# Setting pressure to reach a given volume per atom in Fe (bcc)

At which pressure does Fe (bcc) have a volume per atom of 11.655 Å³, within 0.020 Å³? To be answered by EAM calculations in LAMMPS 22 Jul 2025. Runs are available only at 0, 2, 4, 6 and 8 GPa.

Initial setting 0 GPa, result 11.777 Å³.

2 GPa was chosen next because pressure lowers the volume per atom and the value so far is too high. It gives 11.648 Å³. This is within the tolerance around the target of 11.655 Å³, so the search ends here after two runs.